Of 13 copper-doped crystals, the one whose substitution energy equals 2.21 eV to within 0.09 eV is to be identified. Calculations are done singly, with PBEsol using the unnamed plane-wave code. Earlier calculations provide the distance to the site's neighbours for every candidate, as given in the following table.

```
candidate  crystal structure                                                               defect  mean distance to neighbours (Å)
Mg2ZnO3                P-3m1                                           Cu-doped, cell of 36 atoms                           2.0511
In2O3                   R-3c                                           Cu-doped, cell of 30 atoms                           2.0556
CrB                     Cmcm                                           Cu-doped, cell of 24 atoms                           2.1912
Mg4Pd3                   R-3                                           Cu-doped, cell of 28 atoms                           2.9409
ZnAg2SiS4                 Pc                                           Cu-doped, cell of 32 atoms                           2.2648
In2CoAu2                P3m1                                           Cu-doped, cell of 30 atoms                           2.7843
YMgAg                  P-62m                                           Cu-doped, cell of 27 atoms                           2.9581
Ni3PdSi4                  Pm                                           Cu-doped, cell of 32 atoms                           2.5371
Co3NiSi4                  R3                                           Cu-doped, cell of 32 atoms                           2.5391
Zn3HgS4                P-4m2  Cu-doped, +1.2% biaxial strain in the (001) plane, cell of 32 atoms                           2.2786
MgZnO2                  P3m1                                           Cu-doped, cell of 32 atoms                           1.9813
SrNi2Ge             P6_3/mmc                                           Cu-doped, cell of 32 atoms                           2.4471
MgGeAs2                I-42d                                           Cu-doped, cell of 40 atoms                           2.3330
```

In earlier work on copper-doped crystals, crystals with a larger distance to the site's neighbours have mostly shown a lower substitution energy. The next candidate is chosen with this in mind.

First, Cu-doped Co3NiSi4 was calculated, giving 1.48 eV.

As the value is too low, the search moved to a smaller distance to the site's neighbours, choosing Cu-doped MgGeAs2 (2.3330 Å). The calculation gave 1.97 eV.

A linear estimate from the last two results placed the target at a distance to the site's neighbours of about 2.2321 Å. The nearest candidate left was Cu-doped ZnAg2SiS4 (2.2648 Å), which gave 1.44 eV.

The rule of thumb did not hold for Cu-doped ZnAg2SiS4, whose result lies further from the target. The distance to the site's neighbours alone is not decisive, so the search proceeds. As the value is too low, the search moved to a smaller distance to the site's neighbours, choosing Cu-doped Mg2ZnO3 (2.0511 Å). The calculation gave 2.23 eV.

The result matches the target of 2.21 eV, so this is the crystal that was looked for. The search took four runs.